Which of 12 crystals of space group I-4m2 that contain arsenic has a band gap of 0.621 eV, within 0.050 eV? I calculate the band gap candidate by candidate with WC in FLEUR MaX-R8.1. The geometries had been relaxed with PBEsol before I ran these calculations.

The table lists the known mean atomic mass of each candidate.

| candidate | mean atomic mass (u) |
|---|---|
| Al2InSbAs2 | 73.4 |
| Al3AsP2 | 36.3 |
| AlGa2As3 | 65.2 |
| B3AsN2 | 22.6 |
| AlGa2AsP2 | 50.5 |
| Ga3AsP2 | 57.7 |
| In3SbAs2 | 102.7 |
| Ga2InSbAs2 | 87.6 |
| AlGa2As2P | 57.9 |
| Al2GaAs3 | 58.1 |
| Al2GaSbAs2 | 65.9 |
| Al3As2P | 43.6 |

Earlier results for crystals of space group I-4m2 that contain arsenic show that those with a higher mean atomic mass mostly have a smaller band gap. I use this to guide the choice of the next candidate. For the first candidate, AlGa2As2P, the result is 1.220 eV. The last value is too high. I continue with Ga2InSbAs2, whose mean atomic mass of 87.6 u is higher, and get 0.000 eV. Drawing a straight line through the last two results gives a mean atomic mass of about 72.5 u for the target. Of those left, Al2InSbAs2 is closest, at 73.4 u. The result is 0.593 eV. This crystal is the one I was looking for, so the search ends here.